For 14 crystals of space group P-62m that contain nickel, the Debye temperature is calculated with PET-OMat-S in UPET 0.3.1, candidate by candidate, until one reaches 508 K within 10 K.

The known mean atomic mass of the candidates is as follows.

| candidate | mean atomic mass (u) |
|---|---|
| LiLaNi | 68.18 |
| NiRuSi | 62.62 |
| NiIrSi | 93.00 |
| LaNiAg | 101.82 |
| VNiSi | 45.91 |
| GaNi6Si2 | 53.12 |
| TiNiSi | 44.88 |
| Zr3Ta3NiGe2 | 113.39 |
| Sc3Al3Ga2Ni | 45.99 |
| NiReP | 91.96 |
| Ta6NiGe2 | 143.29 |
| Ni6Si2C | 46.70 |
| ZrHfAl2Ni2 | 73.51 |
| NiRu2 | 86.94 |

The choice of candidate follows a trend from earlier results for crystals of space group P-62m that contain nickel: where the mean atomic mass is higher, the Debye temperature is mostly lower.

The search starts with LaNiAg, which gives 206 K.

Too low. The next candidate, TiNiSi, has a lower mean atomic mass of 44.88 u and gives 551 K.

Linear estimate from the last two results: a mean atomic mass of about 51.98 u. Nearest candidate left: GaNi6Si2, with 53.12 u, giving 460 K.

Drawing a straight line through the last two results places the target near a mean atomic mass of 48.77 u. Next is Ni6Si2C (46.70 u), which gives 511 K.

That is within the tolerance, which ends the search with this crystal.